### The strain along [0001] under uniaxial stress that gives CuAg (R-3m) a chosen density

The target is a density of 9.37 g/cm³ for CuAg (R-3m), within 0.01 g/cm³. The setting to vary is strain along [0001] under uniaxial stress. Each run uses MACE-MPA-0 in MACE 0.3.16. The settings at which a calculation may be performed are restricted to -1.5, -0.75, 0, +0.75 and +1.5 %.

The search begins at 0 %. There the value is 9.34 g/cm³. So far the result was too low. It is known that stretching a crystal usually lowers its density. That pointed to -0.75 % as the next setting. The run gave 9.37 g/cm³. This result is within the tolerance. In total the search used two runs.